For ScAl2GaN4 (P4mm), I searched for the strain along [100] under uniaxial stress that gives a band gap of 0.549 eV within 0.010 eV, using calculations with PBEsol in CP2K. Runs were possible only at -3, -2, -1 and 0 %, so I had to choose from these values.

I started at 0 % and got 0.678 eV. The starting setting was already at the limit of the range, and the value was too high, so only one direction was left to search. The run with -1 % gave 0.619 eV. The straight line through the two most recent points meets the target at about -2.2 %, so I chose -2 % as the nearest possible setting. This gave 0.552 eV. That is close enough to the target of 0.549 eV, and the search ended after three runs.